Dependence of the width of the top valence band of InP (wurtzite) on pressure

For InP (wurtzite), we seek the pressure at which the width of the top valence band comes to 2.64 eV within 0.04 eV, using PBEsol calculations in the unnamed plane-wave code. Calculations are available only at -2, -1, 0, 0.9, 2.1, 4.5, 9, 15, 22.5 and 30 GPa, so the answer must be chosen from these settings.

A first calculation at 9 GPa yields 2.82 eV.

The value is above the target. As a single point gives no direction, the next run is at 2.1 GPa, which yields 2.52 eV.

A linear estimate from the last two results puts the target at about 4.86 GPa, so the run is made at 4.5 GPa, the closest setting available, and gives 2.63 eV.

This agrees with the target of 2.64 eV within the tolerance, so the search ends after three runs.